Problem: at which biaxial strain in the (001) plane does the volume per atom of Si (diamond) reach 20.749 Å³, within 0.050 Å³? I answer this with PBE calculations in GPAW. Runs are only possible at -2, -1, 0, +1 and +2 %.

At 0 % I obtain 20.519 Å³. The result is too low. I know that stretching a crystal usually gives it more volume, so the next setting is +2 %. It gives 21.029 Å³.

A linear estimate from the last two runs puts the target at about +0.9 %. I use the nearest setting, +1 %, and obtain 20.776 Å³. This satisfies the tolerance, so no further run is needed.